Among 10 crystals that contain chlorine, we look for a minimum direct gap of 3.27 eV, within 0.10 eV. Calculations with PBE0 in VASP 6.6.1 handle one candidate at a time. The crystal structures were relaxed beforehand with PBEsol. We already know the mean atomic mass of all candidates. Here it is:

| candidate | structure | mean atomic mass (u) |
|---|---|---|
| CsRbTlSbCl6 | F-43m | 76 |
| Li6CdCl8 | Fm-3m | 29 |
| Cs2GaCuCl6 | P-3m1 | 61 |
| CsRbTlBiCl6 | F-43m | 84 |
| Li5BrCl4 | R-3m | 26 |
| CsRbScTlCl6 | F-43m | 68 |
| Cs2AlAgCl6 | Fm-3m | 61 |
| Cs4TiSnCl12 | P4/mmm | 62 |
| Cs2AgBiCl6 | Fm-3m | 80 |
| Cs2InAgCl6 | Fm-3m | 70 |

Past calculations on crystals that contain chlorine point to a trend. A higher mean atomic mass mostly comes with a smaller minimum direct gap. This guides the choice of candidates.

The first candidate is Li5BrCl4. Its minimum direct gap comes out at 7.24 eV. This is above the target. A candidate with a higher mean atomic mass should help, and CsRbTlSbCl6 has one, at 76 u. Its result is 2.48 eV. The last two results define a straight line. It reaches the target at a mean atomic mass of roughly 68 u. CsRbScTlCl6, at 68 u, is the nearest candidate left, and it gives 5.20 eV. A linear estimate from the last two results points to a mean atomic mass near 74 u. The closest remaining candidate is Cs2InAgCl6, with 70 u. Its result is 3.01 eV. What the search needed was a crystal with a mean atomic mass between 68 u and 70 u. Both the results so far and the rule guiding the search point to that range. Among the candidates not yet tried, none lies inside it. Cs2InAgCl6 came nearest, with 3.01 eV.